A target density among crystals that contain tellurium

Out of 10 crystals that contain tellurium, one with a density of 4.967 g/cm³ is sought, within 0.100 g/cm³. Each candidate is calculated in turn with MS2 in GPAW. The candidates and their known mean atomic masses are as follows.

```json
[
  {"candidate": "Cd3Te2Se (P-3m1)", "mean atomic mass (u)": 111.90},
  {"candidate": "Hg2TeSe (R3m)", "mean atomic mass (u)": 151.94},
  {"candidate": "Sn2Pb2TeSe2S (P4/mmm)", "mean atomic mass (u)": 121.18},
  {"candidate": "Mg3Te2Se (P3m1)", "mean atomic mass (u)": 67.85},
  {"candidate": "Ge2TeSe (R-3m)", "mean atomic mass (u)": 87.96},
  {"candidate": "BeTe (zinc blende)", "mean atomic mass (u)": 68.31},
  {"candidate": "SnTe (rock salt)", "mean atomic mass (u)": 123.16},
  {"candidate": "Cd2TeSe (P-4m2)", "mean atomic mass (u)": 107.85},
  {"candidate": "Al2CdTe4 (I-4)", "mean atomic mass (u)": 96.68},
  {"candidate": "Li2SnTe3 (Imm2)", "mean atomic mass (u)": 85.90}
]
```

Among crystals that contain tellurium, a higher mean atomic mass mostly goes with a higher density, according to earlier results. The search uses this as a guide.

Sn2Pb2TeSe2S is calculated first. The result is 7.133 g/cm³. The result is above the target. A crystal with a lower mean atomic mass is next, Li2SnTe3 at 85.90 u, and it gives 4.429 g/cm³. A straight line through the last two results puts the target at a mean atomic mass of about 92.92 u. Of the remaining candidates, Al2CdTe4 comes nearest, with 96.68 u, and gives 4.964 g/cm³. This crystal is the one that was looked for, and the search ends after three runs.